Among 12 crystals that contain magnesium, we seek one with a minimum direct gap of 2.59 eV within 0.10 eV. The minimum direct gap is calculated for one candidate at a time with PBEsol+D3(BJ) in SIESTA 5.4.2. Structural relaxation preceded the present calculations and was carried out with PBEsol. The following table gives the known mean atomic mass for all candidates.

| candidate | mean atomic mass (u) |
|---|---|
| Mg2SiSnN4 (I-4) | 31.4 |
| MgAl2C2 (P-3m1) | 20.5 |
| MgS (rock salt) | 28.2 |
| MgSe (wurtzite) | 51.6 |
| Mg4ZnSnO6 (P2/m) | 31.4 |
| MgCdSn2O6 (R3) | 47.0 |
| Mg3ZnO4 (C2/m) | 25.3 |
| MgGeO3 (Pnma) | 29.0 |
| MgSnBi2O6 (P4/mmm) | 65.7 |
| Mg2Al3InO8 (Cm) | 26.6 |
| La2MgSnO6 (P4/mmm) | 51.7 |
| MgZnCd3Te5 (R3m) | 106.5 |

The choice of the next candidate is informed by earlier results for crystals that contain magnesium, in which the minimum direct gap tends to be smaller where the mean atomic mass is higher. The first candidate is MgGeO3, with a calculated minimum direct gap of 2.89 eV. The value lies above the target. The next candidate, Mg2SiSnN4, has a higher mean atomic mass of 31.4 u and gives 2.56 eV. Its result meets the target of 2.59 eV, so this is the crystal that was looked for.